To find which of 12 crystals that contain cadmium reached a band gap of 2.178 eV, within 0.100 eV, candidates were calculated singly with r2SCAN in VASP. The structures used here had first been relaxed with PBE.

The table gives the mean atomic mass of each candidate, known in advance.

| candidate | mean atomic mass (u) |
|---|---|
| CdW6SiSe6 (P-6) | 122.67 |
| Zn2CdS3 (Cmc2_1) | 56.56 |
| Zn3CdTeSeS2 (Pmm2) | 72.41 |
| MgHf2CdO6 (R3) | 58.97 |
| CdTe (zinc blende) | 120.00 |
| CdSb (wurtzite) | 117.09 |
| Ca2Cd2AsPCl2 (Pmm2) | 60.22 |
| MnCdS2 (I-42d) | 57.87 |
| Sc2CdO4 (spinel) | 38.05 |
| MgZn2Cd2O5 (R3m) | 45.99 |
| Cd2PbSeS2 (P3m1) | 95.85 |
| Cd5TeSe4 (I-4m2) | 100.55 |

For crystals that contain cadmium, earlier results suggested that a higher mean atomic mass usually meant a smaller band gap, so the search followed that lead.

The search began with CdW6SiSe6, which gave 0.000 eV.

With the result too low, the next pick was Zn3CdTeSeS2, whose mean atomic mass was lower at 72.41 u. It gave 1.267 eV.

Too low, and the search moved to a lower mean atomic mass, choosing Zn2CdS3 (56.56 u), which gave 2.171 eV.

This crystal met the target, and the search ended there.